We look for the biaxial strain in its plane at which SnO (single layer) has a film height of 2.324 Å. A deviation of up to 0.005 Å is accepted. Each run is a PBEsol calculation with GPAW 26.7.0. Runs are only possible at -2, -1, 0, +1 and +2 %.

Run 1 is at 0 % and gives 2.350 Å. This is too high. One run does not show which way to go, so we try +1 % next. It gives 2.325 Å. That is close enough to 2.324 Å. We stop after two runs.